Among 10 crystals that contain germanium, one with a formation energy of -0.30 eV/atom, within 0.02 eV/atom, was sought. The formation energy was calculated for one candidate at a time with VASP 6.6.1 at the PBE level.

Values of mean nearest-neighbour distance from earlier calculations are collected below for all candidates.

| candidate | mean nearest-neighbour distance (Å) |
|---|---|
| GeSnSb4Te8 (Cm) | 2.8801 |
| VGe2Pb (R3m) | 2.6802 |
| GeTe (WC type) | 3.0372 |
| Si3GeSn2 (Imm2) | 2.5290 |
| W2SiGe3 (Amm2) | 2.6722 |
| Ge2BiSbTeSe4 (Cm) | 2.6596 |
| GaInGeS4 (I-4m2) | 2.4871 |
| Zr6SiGeO16 (C2) | 1.9262 |
| Zn4SiGeSn2N8 (P1) | 1.9120 |
| Au2Ge2Se5 (P-3m1) | 2.7386 |

Earlier results for crystals that contain germanium show that those with a larger mean nearest-neighbour distance mostly have a higher formation energy. This is used to guide the choice of candidates.

A first calculation for W2SiGe3 gave 0.00 eV/atom. The value exceeds the target. Accordingly, Si3GeSn2, whose mean nearest-neighbour distance is smaller at 2.5290 Å, was calculated next and yielded 0.13 eV/atom. The result for Si3GeSn2 moved away from the target, contrary to the rule of thumb. The mean nearest-neighbour distance is therefore not the only factor, and the search was continued. Since the last result was too high, a candidate with a smaller mean nearest-neighbour distance was taken. For GaInGeS4 (2.4871 Å), -0.30 eV/atom was obtained. This crystal is therefore the one that was sought, and the search is ended.